# Worked example: choosing from crystals that contain sulfur by effective hole mass

We are given 9 crystals that contain sulfur and wish to find one whose effective hole mass lies within 0.010 mₑ of 0.591 mₑ. The effective hole mass is computed for a single candidate at a time, with TPSS in Quantum ESPRESSO. Before these calculations were made, each structure was relaxed using PBEsol. From earlier calculations, the band gap of each candidate is already known, as listed below.

```
candidate  structure  band gap (eV)
CdS         wurtzite          1.418
MgS         wurtzite          3.718
MgS        rock salt          3.225
MgZn6HgS8       P3m1          1.302
BeS         wurtzite          3.776
ZnS         wurtzite          2.492
Zn6CdHgS8       P3m1          1.045
KLaS2           R-3m          2.764
Zn2CdHgS4         Cm          1.056
```

We are guided by earlier results for crystals that contain sulfur: within this group, a larger band gap mostly goes with a larger effective hole mass.

We begin with MgS (rock salt), and its effective hole mass is found to be 0.510 mₑ. The target has not been reached, and so the next choice is BeS, with a larger band gap (3.776 eV). This gives 0.596 mₑ. With this result we have found the crystal sought, and the search ends.